Exercise: which of 11 bromine-doped crystals that contain sulfur has a substitution energy of 1.7 eV, within 0.1 eV? The substitution energy is calculated one candidate at a time with PET-OMat-S in UPET.

The table lists the distance to the site's neighbours of every candidate, taken from earlier calculations.

```
candidate   crystal structure                                                                 defect  mean distance to neighbours (Å)
CdHg5SeS5                P3m1                                             Br-doped, cell of 36 atoms                           3.0404
CuAsS                    Pnma                                             Br-doped, cell of 24 atoms                           2.6361
Cr2S3                     R-3                                             Br-doped, cell of 30 atoms                           2.6552
Mg2Zn2SeS3               P3m1   Br-doped, +1.6% biaxial strain in the (0001) plane, cell of 32 atoms                           2.7181
WS2                         –                                      Br-doped, sheet, cell of 36 atoms                           2.6381
Sc2Ge2S5                    –                                      Br-doped, sheet, cell of 36 atoms                           2.7784
Mg2SeS                   C2/m  Br-doped, −2.4% biaxial strain in the (11-20) plane, cell of 36 atoms                           2.8032
Re3MoTe4S4                R3m                                             Br-doped, cell of 24 atoms                           2.5541
Hf2S                 P6_3/mmc                                             Br-doped, cell of 24 atoms                           2.7443
MgCd2SeS2                  Cm  Br-doped, −2.4% biaxial strain in the (11-20) plane, cell of 24 atoms                           2.8091
Cd4Se3S                 P-43m                                             Br-doped, cell of 32 atoms                           2.9650
```

Earlier results for bromine-doped crystals that contain sulfur show that those with a larger distance to the site's neighbours mostly have a lower substitution energy. This guides the choice of the next candidate.

The first run concerns Br-doped Cr2S3 and gives 0.3 eV. The result is below target, so a smaller distance to the site's neighbours is called for. Br-doped Re3MoTe4S4 has 2.5541 Å and comes out at 1.7 eV. The result meets the target of 1.7 eV, so this is the crystal that was looked for.